# AgAuS (Cmcm): biaxial strain in the (001) plane required for a given band gap

The question was at which biaxial strain in the (001) plane the band gap of AgAuS (Cmcm) would be 1.95 eV, with a tolerance of 0.01 eV. It was answered by runs with PBE0@PBE in GPAW 26.7.0. The geometries used here came from an earlier relaxation with PBEsol. The runs were restricted to the following settings: -0.75, 0, +0.75 and +1.5 %.

The run at 0 % came first and gave 1.87 eV. The result was too low, and by itself it could not show the direction to take. A run at -0.75 % followed and gave 1.82 eV. The straight line through the two most recent results crossed the target near +1.20 %. At +1.5 %, the nearest available setting, the result was 1.94 eV. This was within the tolerance, and the search ended.